### Matching a target band gap within a set of crystals that contain oxygen

The aim of this numerical experiment is to find, among 17 crystals that contain oxygen, one whose band gap is 5.51 eV within 0.20 eV. The band gap is calculated with PBE+D3 in VASP, one candidate at a time. The crystal structures were taken from an earlier relaxation with PBEsol. The following table lists the mean atomic mass of each candidate, which is already known.

\begin{tabular}{lr}
\hline
candidate & mean atomic mass (u) \\
\hline
SiGeO4 (I4\_1md) & 27.45 \\
ZnIn4CdO8 (F-43m) & 54.65 \\
MgZnO2 (Amm2) & 30.42 \\
SiO2 (Cc) & 20.03 \\
LaAlO3 (Imma) & 42.78 \\
RbTlO (P4/nmm) & 101.95 \\
Sr2Ca2As2O (Imm2) & 60.18 \\
CdSeO3 (Pnma) & 47.88 \\
Cu2GeO4 (I4\_1/amd) & 37.67 \\
SiO2 (P4\_12\_12) & 20.03 \\
GeSnO4 (Cmmm) & 42.56 \\
KCaCO3F (P-6m2) & 22.60 \\
SrSiGePbO6 (Pmmm) & 49.15 \\
MgCdCu2O4 (Pm) & 40.98 \\
AgNO3 (R3c) & 33.97 \\
BaCuSnO4 (I4mm) & 54.80 \\
SiGeO4 (C2/m) & 27.45 \\
\hline
\end{tabular}

The choice of candidate follows a trend seen in earlier results for crystals that contain oxygen: where the mean atomic mass is higher, the band gap is mostly smaller.

As the first candidate we take KCaCO3F. Its band gap comes out at 4.49 eV. Since the result lies below the target, we turn to a crystal with a lower mean atomic mass, namely SiO2 (Cc) at 20.03 u. It gives 5.56 eV. The crystal therefore matches the target within the tolerance and is the one the search was looking for.